Adjusting the biaxial strain in the (100) plane to reach a target band gap in In2SiGeO7 (Cm)

At which biaxial strain in the (100) plane does the band gap of In2SiGeO7 (Cm) reach 2.02 eV? We allow a tolerance of 0.01 eV and find the answer with PBEsol+D3(BJ) calculations in SIESTA. Before these calculations, the crystal structures had been relaxed with PBE. We cannot choose any setting we like here. The only ones we can run are -1.5, -0.75, 0, +0.75 and +1.5 %.

Our first calculation is at 0 %, and the result is 2.06 eV.

The result is higher than we want, but one run cannot tell us the direction to take. We therefore make a second run at -0.75 %, which gives 2.08 eV.

A straight line through the last two runs reaches the target at about +1.50 %. The nearest setting available is +1.5 %, and it gives 1.95 eV.

The results at 0 % and +1.5 % lie on either side of the target. A setting between them, +0.75 %, is the natural next choice. It gives 2.00 eV.

Between 0 % and +0.75 % there is no further setting to try, and the target of 2.02 eV falls between their results. Since neither lies within the tolerance, no setting matches. Of the two, +0.75 % comes closest, giving 2.00 eV. Joining the two results by a straight line, we would reach the target at about +0.50 %.